**Pressure and the lattice parameter c of Hf3TiO8 (P2/m): locating a target value**

Find the pressure for which the lattice parameter c of Hf3TiO8 (P2/m) equals 9.563 Å, within 0.010 Å. The calculations use PBE and run in GPAW 26.7.0. The runs can be done at 0, 1.5, 3 and 6 GPa. No other settings are possible.

The first run is at 3 GPa. It gives 9.589 Å. We have a value that is too high. It is known that pressure usually shortens the lattice parameters. This points to 6 GPa as the next setting. That run gives 9.541 Å. The settings 3 GPa and 6 GPa are neighbours. The target 9.563 Å lies between their results, but neither result is within the tolerance. The closest is 6 GPa, with 9.541 Å. A straight line between the two results reaches the target at about 4.6 GPa.